Matching a required band gap within a set of crystals of space group Cm that contain phosphorus

The question is which of 12 crystals of space group Cm that contain phosphorus has a band gap of 1.22 eV, within 0.06 eV. The band gap is calculated for one candidate at a time with HSE06@PBE in GPAW. All structures were relaxed with r2SCAN before these calculations were carried out.

The following table lists the mean atomic mass of the candidates, which is known beforehand.

| candidate | mean atomic mass (u) |
|---|---|
| Al5SbAs5P | 55 |
| Al3InBP5 | 36 |
| Al5AsP4 | 33 |
| In4AsP3 | 78 |
| In4BP5 | 62 |
| Ga5As4P | 68 |
| GaInAsP | 73 |
| Al8In2SbAs4P5 | 51 |
| Al12SbAs2P9 | 36 |
| Al6Sb3AsP2 | 55 |
| Ga4InP5 | 55 |
| Al5GaAs5P | 51 |

Previous results on crystals of space group Cm that contain phosphorus were used as a guide. For these, a higher mean atomic mass has mostly been accompanied by a smaller band gap.

Al8In2SbAs4P5 was calculated first and gives 1.46 eV. To bring the result down, Al6Sb3AsP2 was tried, having a higher mean atomic mass of 55 u. It gives 1.22 eV. The result lies within tolerance, so this is the crystal being searched for.